The density of HfWO4 (P4/mmm) is to reach 11.37 g/cm³, within 0.02 g/cm³, by a suitable choice of biaxial strain in the (110) plane. Calculations with PBEsol in Quantum ESPRESSO find it. The search is restricted to 0, +1, +2 and +3 %, since no other settings can be run.

The first run, at +3 %, gives 11.22 g/cm³. With the value too low and given that stretching a crystal usually lowers its density, the search moves to +1 %. Result: 11.52 g/cm³. Drawing a straight line through the last two points puts the target near +2.0 %. We run the nearest setting, +2 %, and get 11.37 g/cm³. This is within the tolerance, and the search stops here, after three runs.